## Finding the strain along [11-20] under uniaxial stress at which KScTeS (R3m) reaches a target volume per atom

Find the strain along [11-20] under uniaxial stress at which KScTeS (R3m) has a volume per atom of 26.68 Å³, within 0.02 Å³. The runs use MACE-MPA-0+D3(BJ) in MACE. The available settings are limited to -1.5, -0.75, 0, +0.75 and +1.5 %.

Start at 0 %: the result is 26.50 Å³. The value is too low. We know that stretching a crystal usually gives it more volume, so +0.75 % is the setting to try, and it yields 26.59 Å³. By a straight line through the last two runs, the target lies at about +1.50 %. Running +1.5 %, the closest available, yields 26.69 Å³. The result meets the target 26.68 Å³ within the tolerance, so no further run is needed.